**Search among crystals that contain titanium for a specified formation energy**

To find which of 9 crystals that contain titanium reaches a formation energy of -0.6145 eV/atom (within 0.0600 eV/atom), candidates were run one by one with PBEsol in the unnamed plane-wave code.

From earlier calculations, the mean nearest-neighbour distance of each candidate is:

| candidate | structure | mean nearest-neighbour distance (Å) |
|---|---|---|
| TiCr3Se6 | R3 | 2.468 |
| TiTaNbCN2 | P1 | 2.079 |
| Ti2CoCu | P4/mmm | 2.583 |
| TiVCd | I4mm | 2.712 |
| Hf2Ti4C3N3 | Cm | 2.159 |
| TiMo | CsCl type | 2.708 |
| Ti2CuW | P4/mmm | 2.678 |
| ZrTiVN3 | P3m1 | 2.117 |
| TiMoC | I4_1md | 2.032 |

Among crystals that contain titanium, a larger mean nearest-neighbour distance has mostly gone with a higher formation energy in earlier results, and the search uses this as a guide. A first calculation for Ti2CuW returns -0.0767 eV/atom. That is too high, so a crystal with a smaller mean nearest-neighbour distance is next: TiCr3Se6, with a mean nearest-neighbour distance of 2.468 Å. It gives -0.6260 eV/atom. Target of -0.6145 eV/atom met. This crystal is the one the search was after.